Finding the pressure at which ZrMoCN (R3m) reaches the wanted Fermi velocity

The task is to find the pressure giving ZrMoCN (R3m) a Fermi velocity of 5.35 ×10⁵ m/s, to within 0.01 ×10⁵ m/s. Runs are done with PBEsol in VASP. The available settings are limited to 0, 3, 6 and 12 GPa.

At 3 GPa, the first run gives 5.15 ×10⁵ m/s. Too low. One point gives no direction, so the second run is at 0 GPa, giving 5.08 ×10⁵ m/s. A straight line through the last two runs reaches the target at about 11.6 GPa. The nearest available setting, 12 GPa, gives 5.35 ×10⁵ m/s. The target, 5.35 ×10⁵ m/s, is met within tolerance. Search complete.